**Search among crystals that contain copper for a given degree of spin polarisation near the Fermi level**

Target: a degree of spin polarisation near the Fermi level of 100.3 % within 3.0 %, among 11 crystals that contain copper. Each candidate is calculated in turn with PBEsol in Quantum ESPRESSO.

Below are the mean nearest-neighbour distances of all candidates, as calculated earlier.

```
candidate,mean nearest-neighbour distance (Å)
CoNiCu2 (I-4m2),2.4781
CoCuPt2 (I-4m2),2.6158
CuRu2Sn (Heusler),2.6561
Cs2CuF6 (Fm-3m),2.1274
Ni2Cu2Rh (I4/mmm),2.4687
FeCu2GeS4 (I-42m),2.2554
Mn3Cu3Sb2As (P3m1),2.5130
TiNiCuW (F-43m),2.5880
ZnCuSn2O6 (R3),2.0380
Cr2AlCuSe6 (R3),2.4773
CoCu (NiAs type),2.4551
```

In earlier results for crystals that contain copper, mean nearest-neighbour distances and degrees of spin polarisation near the Fermi level mostly move in opposite directions: a larger mean nearest-neighbour distance usually means a lower degree of spin polarisation near the Fermi level. This guides the choice.

For CuRu2Sn, the first candidate, degree of spin polarisation near the Fermi level is 14.1 %. Since the result falls short, the next pick has a smaller mean nearest-neighbour distance: ZnCuSn2O6 at 2.0380 Å, yielding 99.9 %. This crystal is the one looked for, and the search ends here.